## Searching over share of Zn replaced by Mg for a target density in Zn3HgTe2S2 (Cm)

At which share of Zn replaced by Mg does the density of Zn3HgTe2S2 (Cm) come to 4.9 g/cm³, within 0.1 g/cm³? I answered this with MACE-MPA-0+D3(BJ) calculations in MACE. The settings are limited to 0, 16.7, 66.7, 83.3 and 100 %, so any run has to use one of them.

My first run was at 100 %. It gave 4.4 g/cm³.

Starting from the extreme setting gave a result below the target, so there was only one direction left to go. I moved to 83.3 %, and the result was 4.6 g/cm³.

Following a straight line through the last two runs leads to about 58 %. The nearest available setting, 66.7 %, gave 4.9 g/cm³.

Since this lies within the tolerance, no further runs were needed. The search took three runs in total.